## A search among crystals of space group P2/m for a prescribed volume per atom

Sequential rVV10 calculations in the unnamed plane-wave code are used to identify, among 12 crystals of space group P2/m, a crystal with a volume per atom of 20.478 Å³ within 0.600 Å³. Prior values of mean atomic mass for every candidate are given in the table below.

| candidate | mean atomic mass (u) |
|---|---|
| TiSnSe4 | 80.41 |
| Zr2MoSnS8 | 54.47 |
| IrRuSe4 | 101.53 |
| TiZnTe4 | 103.94 |
| GeSnI2Br2 | 100.82 |
| TaMoTe4 | 131.22 |
| SiSeS | 46.37 |
| Cd3HgO4 | 75.23 |
| ZrHfTe2Se2 | 113.81 |
| Zr2MoSnSe8 | 85.74 |
| HfMoTe2Se2 | 114.60 |
| TiTa3O8 | 59.89 |

Previous results for crystals of space group P2/m establish a tendency for the volume per atom to be larger where the mean atomic mass is higher. The search makes use of this.

For Zr2MoSnS8, the first candidate, the calculated volume per atom is 22.722 Å³. The next candidate, SiSeS, has a lower mean atomic mass of 46.37 u, chosen because the last result was too high. Its result is 20.527 Å³. This crystal is therefore identified as the one sought, and no further candidates are examined.